**Setting the lattice parameter b of VCo2NiSi2 (Pmn2_1) by adjusting the pressure**

At what pressure does VCo2NiSi2 (Pmn2_1) reach a lattice parameter b of 5.609 Å, to within 0.004 Å? Calculations with SevenNet-l3i5 in SevenNet answer this. The set of possible runs is fixed: 0, 2, 4 and 6 GPa.

At 2 GPa, the first value obtained is 5.668 Å.

As pressure usually shortens the lattice parameters, and the result so far is too high, 4 GPa is tried next. It yields 5.639 Å.

A linear estimate from the last two runs gives about 6.1 GPa. The nearest setting we can use is 6 GPa, and it yields 5.610 Å.

That is within the tolerance, and the search is complete.